We look for the share of As replaced by P at which VCrAs2 (Pmc2_1) has a lattice parameter b of 6.1769 Å. A result within 0.0030 Å of this counts as a match. All runs use MACE-MPA-0 in MACE. The settings available to us are limited to 0, 6.25, 12.5 and 25 %, so the search has to stay within these values.

Our first calculation is at 0 %, and the result is 6.2027 Å.

With 12.5 %, the next run gives 6.1756 Å. We chose this setting because the first run, made at one end of the range, gave a value that was too high, which leaves only the settings on one side.

That result lies within the tolerance, and we can stop here. The search took two runs.